### Share of In replaced by Al as a means of setting the volume per atom of GaIn3Te4 (I-42m)

Using GPAW 26.7.0 at the PBEsol level, we search for the share of In replaced by Al at which the volume per atom of GaIn3Te4 (I-42m) equals 29.32 Å³ within 0.20 Å³. Calculations could be carried out only at 0, 33.3, 66.7 and 100 %.

The search starts at 66.7 % and returns 27.27 Å³. The result falls short of the target. As the direction of the dependence is not yet known, a further run at 33.3 % is performed, yielding 27.91 Å³. The change was in the correct direction yet insufficient. Continuing to 0 % yields 29.31 Å³. The result agrees with the target of 29.32 Å³ within the tolerance, which concludes the search.